Adjusting pressure to reach a target lattice parameter a for CdSe (wurtzite)

The task is to find the pressure at which CdSe (wurtzite) has a lattice parameter a of 4.252 Å, to within 0.004 Å. I use Stillinger-Weber in LAMMPS for the runs. Calculations can be run at 0, 1, 2 and 3 GPa, but not at values in between or beyond these.

Starting at 0 GPa, I get 4.278 Å. The value so far is too high. Since pressure usually shortens the lattice parameters, I moved to 1 GPa, which gave 4.252 Å. With that, the target is met and no further runs are needed.